### Matching the band gap of Si5Ge (Imm2) to a target by changing the shear strain between [100] and [001]

The aim is to find the shear strain between [100] and [001] at which Si5Ge (Imm2) has a band gap of 0.92 eV, to within 0.02 eV. Calculations use HSE06@PBE in GPAW. Structures were taken from an earlier relaxation with r2SCAN. Calculations can be done at 0, +1.2, +2.4 and +3.6 % only.

The first run, at +3.6 %, gives 0.89 eV.

The search started at an end of the range. That result is too low. The remaining settings all lie on one side. We run +2.4 % next and obtain 0.97 eV.

The results for +2.4 % and +3.6 % lie on either side of 0.92 eV. The two settings are neighbours, and both results miss the tolerance. +3.6 % is the closest, with 0.89 eV. A straight line between the results reaches the target at roughly +3.1 %.